This search looks for a crystal among 10 crystals that contain oxygen whose minimum direct gap comes to 2.1 eV, to within 0.1 eV. Each is calculated in turn with r2SCAN+D3(BJ) in the unnamed plane-wave code.

Earlier calculations supply formation energy for all candidates, listed below.

```
candidate,structure,formation energy (eV/atom)
H4C9N2O,C2/m,-0.0670
Cd5S4O,I-4m2,-0.8884
TiO2,I4_1/amd,-3.3425
SrZrTeO2,P4/mmm,-2.4460
HfO2,P2_1/c,-3.8373
YTaO4,P-4m2,-3.3651
ZnCdSn2O4,P4/nmm,-1.2216
Cd2SiSnO6,R3,-1.9422
Ge2As2O,Cmc2_1,-0.3987
Na2La2Sn3O10,I4/mmm,-2.3904
```

For crystals that contain oxygen, a higher formation energy has mostly gone with a smaller minimum direct gap in earlier results. That trend steers the selection. The first crystal calculated is Cd5S4O, with a minimum direct gap of 1.2 eV. Result too low. Next candidate Cd2SiSnO6, formation energy -1.9422 eV/atom, lower than before. Result 2.5 eV. The last two points, joined by a straight line, reach the target at formation energy ≈ -1.6180 eV/atom. Next ZnCdSn2O4 (-1.2216 eV/atom): 1.3 eV. After three runs, the search stops here. The trend in the results and the search rule place the wanted formation energy between -1.9422 eV/atom and -1.2216 eV/atom, and no untried crystal has a value there. The nearest was Cd2SiSnO6's, at 2.5 eV.